Band gap of Al2AsP (R3m) as a function of biaxial strain in the (0001) plane

We search for the biaxial strain in the (0001) plane that brings the band gap of Al2AsP (R3m) to 1.328 eV. The tolerance is 0.009 eV. All runs use AM05 in Quantum ESPRESSO 7.5. All structures come from an earlier relaxation with PBEsol. We can run at -1, -0.5, 0, +0.5 and +1 %. No other settings are possible.

A run at -1 % comes first. It gives 1.212 eV.

The first run at an extreme setting gave a value that was too low. This leaves settings on one side only. We therefore try -0.5 %. The result is 1.263 eV.

Drawing a straight line through the last two results gives about +0.14 %. The nearest setting we can use is 0 %. There the value is 1.305 eV.

The last two runs, joined by a straight line, hit the target near +0.27 %. The closest available setting is +0.5 %, which gives 1.349 eV.

The search ends without a match. Settings 0 % and +0.5 % are neighbours, and 1.328 eV falls between their results. Neither lies within the tolerance. Closest is +0.5 %, which gives 1.349 eV. Interpolating between the two results gives about +0.26 %.